Finding a crystal with a chosen density among crystals that contain copper

Which of these 11 crystals that contain copper has a density of 12.376 g/cm³, within 0.300 g/cm³? The density is calculated for one candidate at a time with EAM in LAMMPS 22 Jul 2025. The mean atomic mass of each candidate is known in advance and listed here.

\begin{tabular}{lrr}
\hline
candidate & structure & mean atomic mass (u) \\
\hline
TiAlCu & P3m1 & 46.1 \\
CoCu & P4/nmm & 61.2 \\
Cu7Ag2Au3 & P-4m2 & 104.3 \\
Co2Ni3Cu3 & P4mm & 60.6 \\
CoCuAu2 & C2/m & 129.1 \\
NiCu3 & I4/mmm & 62.3 \\
CuAgPt & half-Heusler & 122.2 \\
Cu4Ag3 & I4/mmm & 82.5 \\
Al6CuPt & P4/mmm & 52.6 \\
Al7Cu & R-3m & 31.6 \\
Cu5Pt & C2/m & 85.5 \\
\hline
\end{tabular}

The choice is guided by earlier results for crystals that contain copper. There, crystals with a higher mean atomic mass mostly had a higher density. First up is Cu5Pt, with a density of 12.054 g/cm³. That is too low, so next is a crystal with a higher mean atomic mass. This is Cu7Ag2Au3, at 104.3 u, and it gives 12.192 g/cm³. This is the one. No further candidates are needed.